## Finding the right biaxial strain in the (001) plane for the in-plane stress of AlCo (CsCl type)

In this part we want to find the biaxial strain in the (001) plane at which the in-plane stress of AlCo (CsCl type) reaches 3.2 GPa, within 0.3 GPa. To answer this we ran calculations with PBE in VASP 6.6.1. Our choice was restricted to the settings we could actually run, which were -1, -0.5, +0.5 and +1 %.

We started at -1 % and got -3.0 GPa. So far the value is too low. We know that more stretching needs more tensile stress, so the next step was +0.5 %, which gave 1.6 GPa.

From a straight line through the last two runs we expect the target at about +1.02 %. The nearest setting is +1 %, giving 3.1 GPa. This meets the target of 3.2 GPa within the tolerance, which ends the search.